The question is at which strain along [11-20] under uniaxial stress the volume per atom of Zr5AgSb3 (P6_3/mcm) reaches 21.78 Å³, within 0.02 Å³. Calculations with PBE in VASP 6.6.1 provide the answer. Only the settings -1.6, -0.8, 0, +0.8 and +1.6 % can be examined, as the runs are restricted to these values.

Starting at +0.8 %, the calculation gives 21.70 Å³. It is known that stretching a crystal usually gives it more volume. As the result so far was too low, the search continued with +1.6 %, yielding 21.79 Å³. This is close enough to the target of 21.78 Å³, and the search ended after two runs.